We look for a crystal among 11 crystals of space group R3m whose maximum zone-centre phonon frequency without LO shift is 363.21 cm⁻¹, to within 20.00 cm⁻¹. Candidates are calculated one by one with PET-OMat-S in UPET 0.3.1.

The volume per atom of each candidate is known from earlier calculations and is listed below.

\begin{tabular}{lr}
\hline
candidate & volume per atom (Å³) \\
\hline
Al2NiCu4Ag & 13.0 \\
Cd5Hg3SeS7 & 26.9 \\
MgZn3Cd3Se7 & 26.7 \\
Zn5Hg2Te6S & 30.2 \\
Ga5Sb4As & 28.8 \\
LuFeCoO4 & 12.4 \\
SiGe2Sn & 25.8 \\
GeSnPb12 & 41.5 \\
LuCoNiO4 & 12.0 \\
ScB4As5 & 15.9 \\
Y3AlInN5 & 13.1 \\
\hline
\end{tabular}

The choice is guided by what earlier results show for crystals of space group R3m: where the volume per atom is larger, the maximum zone-centre phonon frequency without LO shift is mostly lower. We start with Ga5Sb4As. Its maximum zone-centre phonon frequency without LO shift is 237.93 cm⁻¹. The value lies below the target. The next candidate, SiGe2Sn, has a smaller volume per atom of 25.8 Å³ and yields 364.62 cm⁻¹. So this is the crystal that was looked for, and no further candidates need to be checked.